The aim here is a volume per atom of 25.52 Å³ for Si3Ge3Sn2 (Cm), accurate to 0.04 Å³, and the setting to vary is the biaxial strain in the (100) plane. All runs use GFN1-xTB in tblite 0.8.0. It is worth stating the constraint explicitly: the only settings available for runs are -1.6, -0.8, 0, +0.8 and +1.6 %.

The first calculation is done at +0.8 %. It gives 25.32 Å³.

The value so far is too low. Since stretching a crystal usually gives it more volume, the next setting should lie on the side this indicates, and so we take +1.6 %, which gives 25.53 Å³. The result is close enough to the target of 25.52 Å³, and no further runs are needed.